Among 15 crystals of space group Pmn2_1, we seek one with a density of 4.8 g/cm³ ± 0.3 g/cm³, computing candidates in turn with PET-OMat-S using UPET. The mean atomic mass, already known, is listed for each candidate:

| candidate | mean atomic mass (u) |
|---|---|
| ScVGe2 | 60.3 |
| In2PN | 68.7 |
| TiPtSiGe | 85.9 |
| Ir2B3C | 71.5 |
| NiCuSi2 | 44.6 |
| NiPtGe2 | 99.8 |
| FeSnAs | 83.2 |
| Sr4PdPb | 110.7 |
| Li2MgSiS4 | 24.3 |
| NiRu5 | 94.0 |
| ZrNiSi2 | 51.5 |
| NiPdSi2 | 55.3 |
| Mg3Zn3Se4S2 | 54.1 |
| MnCoB2 | 33.9 |
| Co3O2F4 | 31.6 |

Among crystals of space group Pmn2_1, a higher mean atomic mass has mostly gone with a higher density in earlier results, and this guides the search.

We start with NiPtGe2, whose density comes out as 10.7 g/cm³.

Since the value lies above the target, we turn to NiCuSi2, whose mean atomic mass is lower at 44.6 u. It gives 5.8 g/cm³.

A straight line through the last two results puts the target at a mean atomic mass of about 33.3 u. Of the remaining candidates, MnCoB2 (33.9 u) comes nearest and gives 7.0 g/cm³.

The result of MnCoB2 moved away from the target, against the rule of thumb, so the mean atomic mass is not all that counts. The search continues. To lower the result, the next candidate has a lower mean atomic mass: Li2MgSiS4 at 24.3 u, yielding 2.0 g/cm³.

Linear estimation suggests a mean atomic mass of about 29.7 u. Among those left, Co3O2F4 (31.6 u) is closest, with a result of 4.7 g/cm³.

The search stops here: this is the crystal sought.